A target mean nearest-neighbour distance of 2.030 Å for La2YAl3O9 (P4/mmm), within 0.001 Å, is approached by varying the biaxial strain in the (001) plane, with each run computed using r2SCAN in VASP. Runs could be performed at -0.75, 0, +0.75 and +1.5 % only.

The first run, at 0 %, gives 2.020 Å. The value obtained so far was too low. Since stretching a crystal usually moves its atoms apart, the search was moved to +1.5 %, where 2.030 Å was obtained. With this value, the target of 2.030 Å is reached within the tolerance after two runs, and the search was stopped.